The task is to locate the strain along [0001] under uniaxial stress at which Ru (hcp) reaches a density of 12.482 g/cm³, with a tolerance of 0.010 g/cm³. Calculations were done with r2SCAN in the unnamed plane-wave code. Runs are available only at -2, -1, 0, +1 and +2 %.

Run 1 was made at −2 % and gave 12.565 g/cm³. At this stage the value is too high. Given that stretching a crystal usually lowers its density, 0 % is the setting to try. It returns 12.441 g/cm³.

The next setting comes from a straight line through the last two runs, which hits the target at roughly −0.7 %. Nearest available is −1 %, with 12.505 g/cm³. Between −1 % and 0 %, which are adjacent settings, the results straddle the target of 12.482 g/cm³. Neither falls within tolerance, so the search stops with no setting found. −1 % comes closest with 12.505 g/cm³, and a straight line between the two results gives roughly −0.6 %.